At what pressure does the lattice parameter a of Mg2SiO4 (I4/mmm) come to 3.450 Å, within 0.003 Å? This is settled by calculations with PBE+D3(BJ) in VASP. Calculations are available only at 0, 2.5, 5 and 10 GPa.

The first run, at 0 GPa, gives 3.465 Å. The result is too high, and because pressure usually shortens the lattice parameters, the search moves to 2.5 GPa, where the value is 3.449 Å. The search thus ends after two runs, the target of 3.450 Å being met within the tolerance.